Using SevenNet-l3i5 in SevenNet, the volume per atom was computed candidate by candidate to find, among 9 crystals that contain platinum, one at 15.182 Å³ within 0.400 Å³.

The table below gives the known mean atomic mass of each candidate.

| candidate | structure | mean atomic mass (u) |
|---|---|---|
| Mg3Ga2Pt3 | Pmm2 | 99.7 |
| Pt3Te4Se2 | Cm | 139.3 |
| NiPt3Si3Ge | Pm | 100.1 |
| Ni3PtSi2Ge2 | Pm | 71.6 |
| Ga2Pt | P4/mmm | 111.5 |
| Ni3PtSi2Ge2 | P4mm | 71.6 |
| TiPtSi | Pnma | 90.3 |
| CoNi2Pt | P2/m | 92.8 |
| PtMoSe4 | Cmmm | 101.2 |

The selection relied on a trend observed earlier for crystals that contain platinum: where the mean atomic mass was higher, the volume per atom was mostly larger as well. For PtMoSe4, calculated first, the volume per atom came out as 22.799 Å³. To lower the result, we selected Ni3PtSi2Ge2 (Pm), whose mean atomic mass of 71.6 u was lower, and obtained 13.738 Å³. As the result was too low, TiPtSi followed, with a higher mean atomic mass of 90.3 u. It gave 15.002 Å³. The search among crystals ended here, as this candidate matched the target within the tolerance.